Which of the crystals of three elements has the phonon-limited resistivity at 300 K we need

Here is how I searched 15 crystals of three elements for a phonon-limited resistivity at 300 K of 8.60 μΩ cm, to within 0.70 μΩ cm. Each candidate was calculated separately with r2SCAN in the unnamed plane-wave code.

For each candidate, the Fermi velocity is known from calculations done before:

```
candidate,structure,mean Fermi velocity (×10⁵ m/s)
TaVN,P3m1,4.716
Al2CoRu,P4/mmm,4.649
AlNiCu2,P4/mmm,5.809
Ti2CN,P-6m2,4.608
ScTiN2,P4/mmm,6.534
Hf2InC,R-3m,6.791
InCuAg,half-Heusler,12.079
NbCo2Rh,P4/mmm,3.481
Ti2CN,P4/mmm,6.280
Ti2NiW,P4/mmm,3.540
InAg2Au,P3m1,11.530
HfTiC,R3m,3.247
TaNbSi,P3m1,5.310
Ti2GaN,R3m,3.683
ZrVB2,P4/mmm,6.607
```

Earlier results for crystals of three elements show that those with a higher Fermi velocity mostly have a lower phonon-limited resistivity at 300 K, so I used that to guide my choice. First up was Ti2CN (P4/mmm), at 15.68 μΩ cm. Too high. Next I took Hf2InC, whose Fermi velocity is higher (6.791 ×10⁵ m/s), and got 12.46 μΩ cm. The result exceeded the target, and a candidate with a higher Fermi velocity was chosen, InAg2Au at 11.530 ×10⁵ m/s. This gave 8.20 μΩ cm. That makes this the crystal I was after, matching 8.60 μΩ cm closely enough.